## Selecting from crystals that contain selenium by mean nearest-neighbour distance

Which of 14 crystals that contain selenium has a mean nearest-neighbour distance of 2.817 Å, within 0.020 Å? We calculate the mean nearest-neighbour distance one candidate at a time with PET-OMAD-S in UPET. We list the known mean atomic mass for each candidate here.

| candidate | mean atomic mass (u) |
|---|---|
| TlSe (rock salt) | 141.68 |
| Zn3BeCd3Se7 (R3m) | 78.23 |
| GeSnTeSe (Amm2) | 99.48 |
| Sn4PbSe5 (I4/mmm) | 107.69 |
| Cu4SeS3 (P3m1) | 53.67 |
| Sn2Pb2TeSeS2 (Pm) | 115.31 |
| ZnCu4HgSi2Se8 (C2) | 75.51 |
| MgPbTeSe (P3m1) | 109.52 |
| AlGaAg2Se2S2 (C2) | 66.81 |
| AlGaAu2Se4 (I-4) | 100.82 |
| CuSe (rock salt) | 71.26 |
| ZnHg5SeS5 (P2) | 108.97 |
| ZnHgSeS (R3m) | 94.25 |
| Pb2SeS (P4/mmm) | 131.36 |

For crystals that contain selenium, earlier results suggest that the mean nearest-neighbour distance is mostly larger where the mean atomic mass is higher, and the search follows this trend. The first candidate is TlSe, with a mean nearest-neighbour distance of 2.971 Å. The result is above the target. Next is Pb2SeS, with a lower mean atomic mass of 131.36 u, giving 3.004 Å. For Pb2SeS, the value went the wrong way despite its mean atomic mass, which shows that other factors matter too. The search goes on. To bring the value down, the search moves to a lower mean atomic mass and takes Sn2Pb2TeSeS2 (115.31 u), which gives 2.820 Å. This is the crystal we were after, which completes the search.